# Determination of the share of Se replaced by S that gave ZrSn3Se8 (P-3m1) the wanted volume per atom

Calculations with PET-MAD-S 1.6+D3(BJ) in UPET were run to find the share of Se replaced by S that brought the volume per atom of ZrSn3Se8 (P-3m1) to 25.822 Å³ within 0.060 Å³. Runs were restricted to 0, 12.5, 62.5, 75 and 100 %.

Run one was done at 100 % and gave 22.957 Å³. The search started from an end setting, where the value was found to be too low. This left settings on one side only. 75 % followed and yielded 23.746 Å³. By linear estimate from the two latest runs, the target lay near 9 %. The next run used 12.5 % and gave 25.700 Å³. The step had not gone far enough. Going on to 0 % gave 26.022 Å³. Although 25.822 Å³ fell between the results for 0 % and 12.5 %, neither was within the tolerance, and these two settings were adjacent. The closest run was 12.5 %, which gave 25.700 Å³. By linear interpolation, the target corresponded to about 8 %.